Which of 15 films that contain iron has a net spin moment per atom of 1.81 μB, within 0.07 μB? We compute the net spin moment per atom one candidate at a time with AM05 in SIESTA. These calculations use structures relaxed with PBEsol. The table lists the density of states near the Fermi level of each candidate, taken from earlier calculations.

\begin{tabular}{lrrr}
\hline
candidate & crystal structure & film & DOS within 0.2 eV of the Fermi level (states/eV per atom) \\
\hline
FeNi3(111) & – & 8 Å, Ni at the surface & 0.84 \\
FeNi(110) & P4/mmm & 7.0 Å & 1.06 \\
FeP(100) & Pnma & 10.2 Å & 0.78 \\
FeNiAs2(11-20) & – & 7 Å, Fe at the surface & 0.77 \\
KFe2As2(101) & I4/mmm & 3.6 Å & 0.64 \\
MnFeCo2Ni2Pt2(110) & – & 8 Å, Fe at the surface & 1.06 \\
Fe3CoNiPd(010) & Amm2 & 3.6 Å & 1.11 \\
FeCo2Ni3(110) & P4mm & 3.5 Å & 1.42 \\
Fe3Ni2(100) & C2/m & 11.3 Å & 1.04 \\
Fe2Ni3Pt3(111) & – & 8 Å, Pt at the surface & 0.81 \\
AlIn2Fe4(001) & – & 10 Å, In at the surface & 0.75 \\
Fe4Ni(100) & C2/m & 5.7 Å & 1.09 \\
Fe2O3(0001) & R-3c & 6.6 Å & 0.80 \\
FeCo(010) & P2\_1/m & 7.9 Å & 1.01 \\
Fe2Co3Ni3(111) & – & 8 Å, Co at the surface & 1.01 \\
\hline
\end{tabular}

Following earlier results for films that contain iron, in which a higher density of states near the Fermi level mostly came with a larger net spin moment per atom, the choice is made accordingly.

Starting with KFe2As2(101), the net spin moment per atom comes out as 0.87 μB. Since the value is too low, we pick Fe2Co3Ni3(111) with its higher density of states near the Fermi level (1.01 states/eV per atom) and obtain 1.54 μB. From a straight line through the last two points, the density of states near the Fermi level should be near 1.16 states/eV per atom. We choose Fe3CoNiPd(010), with 1.11 states/eV per atom, and obtain 1.93 μB. The last two results, joined by a straight line, suggest a density of states near the Fermi level of roughly 1.08 states/eV per atom. The remaining candidate nearest to it, Fe4Ni(100) at 1.09 states/eV per atom, yields 2.33 μB. With Fe4Ni(100), the value went the wrong way, which shows that the density of states near the Fermi level is not the only factor. We go on. Since the value is too high, we pick Fe3Ni2(100) with its lower density of states near the Fermi level (1.04 states/eV per atom) and obtain 1.80 μB. This lies close enough to the target of 1.81 μB, which makes this crystal the answer.